# Matching a desired maximum zone-centre phonon frequency without LO shift within a set of crystals that contain scandium

Which of 14 crystals that contain scandium reaches a maximum zone-centre phonon frequency without LO shift of 914.19 cm⁻¹, within 30.00 cm⁻¹? To answer this, I computed the maximum zone-centre phonon frequency without LO shift of one candidate at a time with MACE-MPA-0 in MACE 0.3.16. From earlier calculations, I compiled the mean nearest-neighbour distance of all candidates, as listed below.

```
candidate	structure	mean nearest-neighbour distance (Å)
La2YSc3O9	P4/mmm	2.188
Sc2AlGa	Cmmm	2.962
ScNbB4	Pmmm	2.025
LuSc2N3	P-3m1	2.289
SrScTaZnO6	F-43m	2.144
ScAlIn2O6	R3	2.007
Y2Sc5N7	C2/m	2.265
Sc2PI3	P4/mmm	2.837
CeScO3	P3m1	2.189
MgSc4P4O	P-43m	2.202
Y3Sc3Ta2O14	C2	2.053
Ca2ScAuO4	P4/mmm	2.222
La2YScO6	Amm2	2.219
ScMnIn2Ni4	R-3m	2.609
```

For crystals that contain scandium, previous results indicate that the maximum zone-centre phonon frequency without LO shift is mostly lower when the mean nearest-neighbour distance is larger. This guided my selection.

The first candidate was Sc2AlGa, for which I obtained a maximum zone-centre phonon frequency without LO shift of 290.03 cm⁻¹.

Since the result is below the target, the next candidate was SrScTaZnO6, with a smaller mean nearest-neighbour distance of 2.144 Å. This gave 858.90 cm⁻¹.

Drawing a straight line through the two most recent points, I expect the target at a mean nearest-neighbour distance of roughly 2.064 Å. I therefore calculated Y3Sc3Ta2O14, whose mean nearest-neighbour distance of 2.053 Å is the closest left, and obtained 895.64 cm⁻¹.

This agrees with 914.19 cm⁻¹ within the tolerance, so no further candidates needed to be examined.